In this search, the setting that changes is the biaxial strain in the (001) plane, and the goal is a minimum direct gap of 1.67 eV for TiBr4 (C2/c), within 0.01 eV. All runs use PBE in GPAW 26.7.0. The atomic positions and cell shapes come from an earlier relaxation with r2SCAN+D3(BJ), a different method from the one used for the values themselves. Only the following settings can be computed: -2.4, -1.2, 0, +1.2 and +2.4 %.

Starting at 0 %, the calculation returns 1.75 eV. That is too high, and a single run does not show which way to move, so a second run is made at +2.4 %. It gives 1.83 eV. If the result changed in a straight line, the target would lie at about -2.4 %. The run at -2.4 %, the nearest available setting, gives 1.65 eV. The target is now enclosed by the results at -2.4 % and 0 %. The next step is -1.2 %, between them, which yields 1.70 eV. Two adjacent settings, -2.4 % and -1.2 %, produce results on opposite sides of 1.67 eV, but both are too far from it to count. The search therefore finds no suitable setting. The closest result belongs to -2.4 %, at 1.65 eV, and linear interpolation between the two puts the target near -1.9 %.